To find which of 15 crystals that contain tantalum has an effective electron mass of 2.34 mₑ within 0.08 mₑ, I calculated the candidates one by one with WC in SIESTA. For reference, the candidates and their minimum direct gap, known from earlier calculations, are:

| candidate | minimum direct gap (eV) |
|---|---|
| Li2TaNbO6 (C2) | 3.694 |
| TaFeSb (half-Heusler) | 1.454 |
| TaPO5 (C2/c) | 3.554 |
| TaNbH2O6 (R-3) | 2.559 |
| Ta2O5 (Cm) | 3.110 |
| TaAlO4 (Cmmm) | 1.772 |
| TaSbO5 (I4mm) | 1.632 |
| LaTaO4 (Cmmm) | 2.634 |
| LaTaO4 (P2/c) | 4.098 |
| TaNb3N4 (Pmm2) | 0.624 |
| Sr2LaTaO6 (Pmm2) | 2.606 |
| TaNbAl2O8 (Cm) | 3.755 |
| NaLiTa2O6 (R3) | 4.566 |
| Li2TaNbO6 (R-3) | 2.887 |
| TaNbAg2O6 (R-3) | 1.490 |

Among crystals that contain tantalum, a larger minimum direct gap has mostly gone with a larger effective electron mass in earlier results, and I chose candidates accordingly.

Starting with TaFeSb, I obtain 0.34 mₑ. Because this is too low, I picked NaLiTa2O6 next, with a larger minimum direct gap (4.566 eV). The calculation yields 2.36 mₑ. This crystal is therefore the one I was looking for.